**B3SbAs2 (P3m1): setting the maximum zone-centre phonon frequency without LO shift by way of the strain along [0001] under uniaxial stress**

We want the strain along [0001] under uniaxial stress at which B3SbAs2 (P3m1) has a maximum zone-centre phonon frequency without LO shift of 722.0 cm⁻¹, give or take 1.0 cm⁻¹. To find it we run PBEsol calculations with VASP. We're limited here, because the only settings available for a run are -2.4, -1.6, -0.8 and 0 %.

Beginning at -1.6 %, the result is 712.7 cm⁻¹. That is too low, and from a single run we can't tell which way to move, so the second run goes at -2.4 %. It gives 722.0 cm⁻¹. That is close enough, and with two runs made the search is finished.